How to screen point defects in crystals that contain germanium for a target maximum gap near the Fermi level

In this example, the question is which of 12 point defects in crystals that contain germanium has a maximum gap near the Fermi level of 1.858 eV, within 0.050 eV. We calculate the maximum gap near the Fermi level for one candidate at a time, using PBE in VASP.

The table below collects the distance to the site's neighbours for all candidates, known from earlier calculations.

```
candidate   crystal structure                                                                defect  mean distance to neighbours (Å)
MgZnGeO4                 C2/m                                                               6.25% N                            1.787
Mg2GeSnO6                  R3                                            Bi-doped, cell of 40 atoms                            2.245
SiGeSnN4                   Pm                                            Ga-doped, cell of 28 atoms                            1.895
In2Ge2O7                 C2/m                                            Si-doped, cell of 33 atoms                            1.837
MgGeN2                   R-3m                                            Ag-doped, cell of 28 atoms                            2.306
Si3GeSn2N8                 Pm                                            Sb-doped, cell of 28 atoms                            2.064
GeTe                      R3m  Sb-doped, +1.6% biaxial strain in the (0001) plane, cell of 32 atoms                            2.976
Si3GeO8                  P2/m                                            Al-doped, cell of 48 atoms                            1.885
Si6Ge5Sn                   Cm                                             O-doped, cell of 24 atoms                            2.527
Rb2GeS3                  C2/m                                                               5.56% N                            1.816
Zn2GeSnO6                  R3                                            In-doped, cell of 40 atoms                            2.156
Ge3N4                  P6_3/m                                            Sb-doped, cell of 28 atoms                            2.051
```

For point defects in crystals that contain germanium, earlier results show a common pattern: when the distance to the site's neighbours is larger, the maximum gap near the Fermi level is mostly smaller. Let's use that to pick candidates.

To start, we calculate O-doped Si6Ge5Sn and obtain 0.245 eV. This is too low, so a crystal with a smaller distance to the site's neighbours is taken next: Al-doped Si3GeO8, with 1.885 Å. It gives 3.822 eV. A straight line through the last two results puts the target at a distance to the site's neighbours of about 2.237 Å. Among the crystals left, Bi-doped Mg2GeSnO6 comes nearest (2.245 Å), and it gives 1.379 eV. Using a straight line through the two latest results, the estimate is a distance to the site's neighbours of about 2.174 Å. Of the candidates left, In-doped Zn2GeSnO6 (2.156 Å) is closest, and its result is 1.140 eV. The result for In-doped Zn2GeSnO6 moved away from the target, against the rule of thumb. So distance to the site's neighbours is not all that counts, and the search continues. Because the result is too low, we choose Ga-doped SiGeSnN4, whose distance to the site's neighbours of 1.895 Å is smaller. Its result is 1.849 eV. Here we have found the crystal we wanted, after five runs.